# Matching a target formation energy within a set of crystals of three elements

Which of 10 crystals of three elements has a formation energy of -0.829 eV/atom, within 0.040 eV/atom? To answer this, we run PBE calculations in VASP, one candidate at a time.

The table below lists the known mean atomic mass of each candidate.

```json
[
  {"candidate": "GaInS3", "structure": "R3c", "mean atomic mass (u)": 56},
  {"candidate": "TbMn4Sb12", "structure": "Im-3", "mean atomic mass (u)": 108},
  {"candidate": "Tb2Cd8Ni", "structure": "P4/mmm", "mean atomic mass (u)": 116},
  {"candidate": "Ti4Ni3P8", "structure": "P-4m2", "mean atomic mass (u)": 41},
  {"candidate": "YAl4N5", "structure": "I4/m", "mean atomic mass (u)": 27},
  {"candidate": "TiTaB2", "structure": "R-3m", "mean atomic mass (u)": 63},
  {"candidate": "TiTaC2", "structure": "R3m", "mean atomic mass (u)": 63},
  {"candidate": "Al2PN", "structure": "P3m1", "mean atomic mass (u)": 25},
  {"candidate": "Sr2Cl2O", "structure": "Cmmm", "mean atomic mass (u)": 52},
  {"candidate": "Tb4CdNi", "structure": "F-43m", "mean atomic mass (u)": 134}
]
```

For crystals of three elements, earlier results link a higher mean atomic mass to a higher formation energy in most cases, and this guides the choice.

We start with GaInS3, whose formation energy comes out at -0.485 eV/atom. This is above the target, so we pick a crystal with a lower mean atomic mass next: Ti4Ni3P8, with a mean atomic mass of 41 u. It gives -0.811 eV/atom. The search stops here, after two runs, because this crystal meets the target closely enough.